This search looks for the share of W replaced by Mo that gives WO3 (P6/mmm) a band gap of 0.25 eV, within 0.02 eV. All runs use r2SCAN in the unnamed code. Calculations can be done for 0, 33.3, 66.7 and 100 % and for no other settings.

At 33.3 %, the first calculation gives 0.56 eV.

The value lies above the target. A second run at 66.7 % should show the direction. It gives 0.26 eV.

The target was 0.25 eV. This result is within the tolerance. No further runs are needed.